# Target density for ZnS (zinc blende): search over the share of S replaced by Se

The aim is to find the share of S replaced by Se at which ZnS (zinc blende) has a density of 4.83 g/cm³, to within 0.06 g/cm³. Calculations use PBEsol in VASP 6.6.1. The available settings are 0, 25, 50, 75 and 100 %. No other settings can be run.

A first calculation at 100 % yields 5.35 g/cm³.

The search started at an end of the range. That result is too high. The remaining settings all lie on one side. We run 50 % next and obtain 4.83 g/cm³. This lies within the tolerance. The search stops here, after two runs.